### Matching a target isotopically pure lattice thermal conductivity at 300 K among crystals that contain germanium

Here we search 14 crystals that contain germanium for an isotopically pure lattice thermal conductivity at 300 K of 239 W/(m K), to within 8 W/(m K). Each candidate is calculated in turn with PBEsol, using Quantum ESPRESSO.

The table below shows each candidate's transverse speed of sound, as found in earlier calculations.

```
candidate	transverse speed of sound (km/s)
GeO2 (I4_1/amd)	4.04
ZrPtGe (half-Heusler)	2.50
ZrGeC2 (P3m1)	3.12
ZnGeN2 (R-3m)	3.74
Sr6GeO8 (Fm-3m)	3.43
MgGeN2 (I-42d)	4.23
GeSiC2 (R3m)	5.75
SiGeO4 (Cmmm)	5.61
ZnGeN2 (I-42d)	4.00
CdGeN2 (R-3m)	3.20
Ca6GeO8 (Fm-3m)	4.52
TiPdGe (half-Heusler)	2.73
GeC (R-3m)	4.82
CaGeO3 (R-3c)	2.99
```

Among crystals that contain germanium, a higher transverse speed of sound has mostly gone with a higher isotopically pure lattice thermal conductivity at 300 K in earlier results. That is used here to pick candidates.

1. For the first candidate, ZnGeN2 (I-42d), the calculated isotopically pure lattice thermal conductivity at 300 K is 68 W/(m K).
2. Since the value falls short, we turn to GeSiC2, with a higher transverse speed of sound of 5.75 km/s. The result is 235 W/(m K).

That is a match, which ends the search after two runs.